A search among crystals that contain chromium for a given mean nearest-neighbour distance

Which of 12 crystals that contain chromium has a mean nearest-neighbour distance of 2.0888 Å, within 0.0200 Å? The mean nearest-neighbour distance is calculated with PBEsol in the unnamed plane-wave code, one candidate at a time.

The mean atomic mass of each candidate is already known and is listed below.

| candidate | structure | mean atomic mass (u) |
|---|---|---|
| NbCr2 | cubic Laves | 65.63 |
| CrWMoTeS12 | P4 | 52.76 |
| CrBiO3 | R32 | 61.79 |
| MnCrP2 | Pnnm | 42.22 |
| CrNi3 | R-3m | 57.02 |
| LaCrO3 | cubic perovskite | 47.78 |
| CrIr3Si4 | R3 | 92.62 |
| ZrCrN2Cl | F222 | 41.34 |
| CrMo3C2N2 | P-6m2 | 48.99 |
| Ti3CrN4 | P-6m2 | 31.45 |
| TiCrO3 | R3c | 29.57 |
| Hf3CrN4 | C2/m | 80.44 |

Earlier results for crystals that contain chromium show that a higher mean atomic mass mostly comes with a larger mean nearest-neighbour distance. This trend guides the choice of candidates.

The first candidate is CrMo3C2N2, with a calculated mean nearest-neighbour distance of 2.1136 Å.

Since the value exceeds the target, a crystal with a lower mean atomic mass is chosen next. This is MnCrP2, at 42.22 u, which gives 2.2799 Å.

Against the rule of thumb, MnCrP2 moved the result away from the target. The mean atomic mass is therefore not the only factor, and the search goes on. With the result too high, the search turns to a lower mean atomic mass. TiCrO3, with 29.57 u, gives 1.9590 Å.

Linear estimation from the last two results places the target near a mean atomic mass of 34.69 u. The closest remaining candidate is Ti3CrN4, at 31.45 u, which gives 2.0756 Å.

The result agrees with the target of 2.0888 Å within the tolerance. The search ends with this crystal.